Tuning the density of KTaO3 (cubic perovskite) by biaxial strain in the (001) plane

The study seeks the biaxial strain in the (001) plane at which KTaO3 (cubic perovskite) has a density of 7.24 g/cm³, within 0.02 g/cm³. We run PET-OMat-S in UPET 0.3.1 to find it. Runs are available at -3.6, -2.4, -1.2 and 0 % and at no other setting.

At 0 %, the first calculation yields 6.82 g/cm³. With the value too low, the study turns to the side that the physics favours, because stretching a crystal usually lowers its density. It runs -1.2 % and obtains 6.95 g/cm³. The linear estimate from the last two runs points to about -3.9 %, so we run at -3.6 %, the closest available setting. It yields 7.23 g/cm³. The value is close enough to the target, so the search concludes after three runs.